The pressure required for Pb2SeS (P4/mmm) to have a minimum direct gap of 0.63 eV, within a tolerance of 0.01 eV, is found through a series of HSEsol calculations in VASP 6.6.1. The geometries used here come from an earlier relaxation with r2SCAN. Calculations are available only at the settings 0, 1, 2, 3 and 4 GPa.

The opening run is made at 4 GPa and gives 0.41 eV.
The value from the first run, made at the end of the available range, is too low. The search accordingly moves to the settings that remain on one side, beginning with 3 GPa, which gives 0.48 eV.
By a linear estimate through the last two points, the target lies at about 0.9 GPa. The next run therefore uses 1 GPa and gives 0.62 eV.
This value lies within the tolerance of the target, so the search stops here.